This page records a search among 12 crystals that contain aluminium for a band gap of 0.655 eV, with a tolerance of 0.090 eV. Each candidate is calculated in turn with LDA in SIESTA 5.4.2. Structures were not relaxed in these runs but taken from a prior relaxation with rev-vdW-DF2. We already have the mean atomic mass for all the candidates. It is given in the table below.

| candidate | mean atomic mass (u) |
|---|---|
| AlGaB2P4 (Pmm2) | 30.3 |
| AlGaAu6H12 (R-3m) | 64.5 |
| AlGa3B2N6 (Amm2) | 28.5 |
| Al2PN (P-6m2) | 24.7 |
| TaAlPb2O6 (P4/mmm) | 71.8 |
| AlBN2 (C2/m) | 16.5 |
| AlGaB2Sb4 (Pmm2) | 75.7 |
| AlB3N4 (Pmm2) | 14.4 |
| AlB3P2N2 (P3m1) | 18.7 |
| Al2B4P3N3 (P3m1) | 19.3 |
| GaAlN2 (Pmma) | 31.2 |
| AlB5P2N4 (P3m1) | 16.6 |

In earlier work on crystals that contain aluminium, the band gap has generally been smaller where the mean atomic mass is higher, so we pick candidates with that in mind.

1. The first candidate is Al2PN, and its band gap comes out as 0.359 eV.
2. Since the value is too low, a crystal with a lower mean atomic mass comes next. That is AlB3P2N2, at 18.7 u, and it yields 0.624 eV.

That makes this the crystal we were after, and the search is complete.